The question is which of 12 sheets that contain tungsten has an energy above the bulk of 0.30 J/m², within 0.01 J/m². We calculate the energy above the bulk one candidate at a time with rev-vdW-DF2 in Quantum ESPRESSO. From earlier calculations, the candidates have the following values of mean nearest-neighbour distance:

```json
[
  {"candidate": "WMoO6", "form": "single layer", "mean nearest-neighbour distance (Å)": 1.7858},
  {"candidate": "WO2F2", "form": "3 layers", "mean nearest-neighbour distance (Å)": 1.8176},
  {"candidate": "WS3", "form": "3 layers", "mean nearest-neighbour distance (Å)": 2.2234},
  {"candidate": "WSeS", "form": "2 layers", "mean nearest-neighbour distance (Å)": 2.4625},
  {"candidate": "ReWS4", "form": "single layer", "mean nearest-neighbour distance (Å)": 2.3969},
  {"candidate": "HfWSe4", "form": "2 layers", "mean nearest-neighbour distance (Å)": 2.5831},
  {"candidate": "WS2", "form": "2 layers", "mean nearest-neighbour distance (Å)": 2.4165},
  {"candidate": "TaWTe2S2", "form": "single layer", "mean nearest-neighbour distance (Å)": 2.5403},
  {"candidate": "WTeS", "form": "3 layers", "mean nearest-neighbour distance (Å)": 2.5372},
  {"candidate": "W2SeS3", "form": "3 layers", "mean nearest-neighbour distance (Å)": 2.4352},
  {"candidate": "NbWS4", "form": "2 layers", "mean nearest-neighbour distance (Å)": 2.4282},
  {"candidate": "WMoS4", "form": "2 layers", "mean nearest-neighbour distance (Å)": 2.4117}
]
```

Earlier work on sheets that contain tungsten gives a useful rule of thumb: larger mean nearest-neighbour distance, mostly higher energy above the bulk. That is what steers the next pick.

1. For the first candidate, W2SeS3, the energy above the bulk is 0.39 J/m².
2. The result is above target, so a smaller mean nearest-neighbour distance is called for. WO2F2 has 1.8176 Å and comes out at 0.29 J/m².

The search is done, since this crystal is the match. Total: two runs.